# Search over strain along [001] under uniaxial stress for a target transverse strain of RbNaS (P4/nmm)

The aim is to find the strain along [001] under uniaxial stress at which RbNaS (P4/nmm) has a transverse strain of 0.172 %, within 0.030 %. Each run is an LDA calculation in SIESTA 5.4.2. Runs are possible at -1, -0.5, +0.5 and +1 % only.

A first calculation at −1 % yields 0.367 %. A crystal that is stretched in one direction usually shrinks across it. With the value too high, −0.5 % is the next setting, and it yields 0.179 %. This is within the tolerance, and the search ends after two runs.